Setting the volume per atom of Zr2SiGeO8 (P-4m2) by adjustment of biaxial strain in the (100) plane

At which biaxial strain in the (100) plane does the volume per atom of Zr2SiGeO8 (P-4m2) come to 25.42 Å³, within 0.04 Å³? Calculations with PET-OMat-S, performed in UPET, are used to answer this. Only the following settings can be evaluated: -1.5, 0, +1.5 and +3 %.

The search begins at 0 %, which gives 24.90 Å³. At this stage the result is too low. It is known that stretching a crystal usually gives it more volume. The search therefore moves to +1.5 %, where the value is 25.15 Å³. A straight line through the last two runs reaches the target at about +3.1 %. The nearest available setting is +3 %, which gives 25.42 Å³. This is within the tolerance of the target, and the search ends.

For reference, the complete set of runs is tabulated below in the sequence in which they were carried out.

```
strain (%)  volume per atom (Å³)
0                          24.90
1.5                        25.15
3                          25.42
```